Searching crystals that contain boron for a wanted minimum direct gap

This entry searches 11 crystals that contain boron for one with a minimum direct gap of 1.6 eV, allowing 0.1 eV. I calculate candidates in turn with PBE+D3(BJ), using VASP.

For each candidate, the table below lists the volume per atom from earlier calculations.

```
candidate  structure  volume per atom (Å³)
Al2B4SbN5       Amm2                  13.2
Al2InBN4        Amm2                  14.2
Al2B4AsN5       Amm2                  12.8
Hg3B2O6         R-3c                  14.2
Al2InB3N6       Amm2                  10.4
ScB5N6         P-62m                   9.4
AlBP2            R3m                  15.7
AlB3N4         P-4m2                   6.9
AlB6N7          Fmm2                   9.4
Al2BAs3        I-4m2                  19.6
Al2B4PN5        Amm2                  12.6
```

The choice is guided by earlier results for crystals that contain boron. In these, crystals with a larger volume per atom mostly have a smaller minimum direct gap. I start with Al2B4PN5, which gives 1.0 eV. That is too low, so the next candidate should have a smaller volume per atom: Al2InB3N6, with 10.4 Å³. It gives 1.6 eV. This is the crystal that was looked for, so the search ends here.